Worked exercise: setting the band gap of Zn4Te3Se (R3m) through the strain along [0001] under uniaxial stress

Using PBE in Quantum ESPRESSO 7.5, we searched for the strain along [0001] under uniaxial stress at which the band gap of Zn4Te3Se (R3m) equalled 0.67 eV within 0.01 eV. The available settings were -1.5, -0.75, 0, +0.75 and +1.5 %, and no calculations were made between or beyond them.

Starting at 0 %, we found 0.61 eV. As the first value was too low and its trend unknown, a second run was made at +1.5 %, which gave 0.55 eV. A straight line through the last two runs reached the target at about -1.50 %. The nearest available setting was -1.5 %, which gave 0.67 eV. With the result inside the tolerance around the target of 0.67 eV, the search finished after three runs.

The runs, in the order in which they were made, were as follows.

| strain (%) | band gap (eV) |
|---|---|
| 0 | 0.61 |
| 1.5 | 0.55 |
| -1.5 | 0.67 |